The question is which biaxial strain in the (010) plane gives VCu3Se2S2 (Cmm2) a density of 4.821 g/cm³, allowing 0.010 g/cm³. It is settled by r2SCAN calculations in VASP 6.6.1. Calculations are available only at the following settings: -2.4, -1.2, 0, +1.2 and +2.4 %.

A first calculation at 0 % returns 4.679 g/cm³.

The value so far is too low. Since stretching a crystal usually lowers its density, the next setting is -1.2 %, on the side this points to. It gives 4.751 g/cm³.

On a straight line through the previous two results the target falls at about -2.4 %. Running at -2.4 %, the nearest setting, gives 4.826 g/cm³.

With that, the result lies within the tolerance, and the search stops after three runs.

The table below gives every run in the sequence in which it was performed.

```
strain (%)  density (g/cm³)
0                     4.679
-1.2                  4.751
-2.4                  4.826
```